# Screening films with (100) faces that contain fluorine for a target ionisation energy

The question is which of 12 films with (100) faces that contain fluorine reaches an ionisation energy of 8.777 eV within 0.200 eV. Calculations with PBE in GPAW address one candidate at a time. Previously calculated band gaps of the candidates are as follows.

| candidate | crystal structure | film | band gap (eV) |
|---|---|---|---|
| BaCdSbF(100) | P4/nmm | 7.0 Å | 0.46 |
| Al4N3F3(100) | C2 | 8.2 Å | 2.38 |
| Mg2HF3(100) | – | 9 Å, H at the surface | 4.44 |
| Mg2Zn2ClF7(100) | – | 13 Å, Cl at the surface | 1.47 |
| SrZnPF(100) | P4/nmm | 4.0 Å | 1.27 |
| BaSrF4(100) | Pmn2_1 | 6.0 Å | 5.87 |
| MgZnF4(100) | P-42_1m | 4.7 Å | 4.72 |
| KAlF4(100) | I-4m2 | 11.0 Å | 6.16 |
| Mg2ClF3(100) | – | 9 Å, Cl at the surface | 3.37 |
| BaZnPF(100) | P4/nmm | 8.3 Å | 1.20 |
| Mg3Br4F2(100) | I4/mmm | 11.8 Å | 3.43 |
| Na3HF2(100) | C2/m | 10.0 Å | 3.54 |

The choice relies on earlier results for films with (100) faces that contain fluorine: where the band gap is larger, the ionisation energy is mostly higher. The first candidate is Mg3Br4F2(100), with an ionisation energy of 7.245 eV. The value is too low. MgZnF4(100), with a larger band gap of 4.72 eV, comes next and gives 8.847 eV. With a target of 8.777 eV, this crystal meets the criterion, and no further crystals are needed.